So for Y3Sc4N7 (Cm), we're looking for the biaxial strain in the (001) plane where the mean nearest-neighbour distance comes out at 2.273 Å, within 0.002 Å. The runs are SevenNet-l3i5, done in SevenNet. Runs are possible at -3, -2, -1 and 0 %. That's the full list.

We start at 0 %. That gives 2.287 Å. Our value is too high. Because stretching a crystal usually moves its atoms apart, the next step is −2 %. It gives 2.256 Å.

A linear estimate from the last two runs says about −0.9 %. Closest available is −1 %. It gives 2.273 Å. That is close enough to 2.273 Å. The search is done after three runs.

Here are all the runs, in the order we made them.

```
strain (%)  mean nearest-neighbour distance (Å)
0                                         2.287
−2                                        2.256
−1                                        2.273
```